## Finding a desired volume per atom among crystals of four elements

The goal is a volume per atom of 29.0 Å³, within 0.5 Å³. We test 9 crystals of four elements one by one, using PET-OMat-S in UPET. We already know the mean atomic mass of all candidates. The table shows it.

| candidate | structure | mean atomic mass (u) |
|---|---|---|
| LiNbWO6 | R3 | 42.19 |
| TiNbSiGe | Cm | 60.37 |
| ZrMnOsW | I-4m2 | 130.06 |
| Ca2Ti2S3O3 | Fmm2 | 32.01 |
| CaCoNiGe2 | I-4m2 | 60.59 |
| Pb5TeSeS3 | R3m | 133.88 |
| VCd2BO6 | R3 | 38.26 |
| TaCu3Te2S2 | Cmm2 | 86.36 |
| Na5Sb5P6H2 | Cm | 50.65 |

Among crystals of four elements, those with a higher mean atomic mass mostly have a larger volume per atom, according to earlier results. The search uses this trend.

1. The first candidate is CaCoNiGe2. Its volume per atom comes out at 16.6 Å³.
2. Below the target, the search moves to a higher mean atomic mass and takes Pb5TeSeS3 (133.88 u). This gives 29.2 Å³.

The result is close enough to 29.0 Å³, so this is the crystal looked for.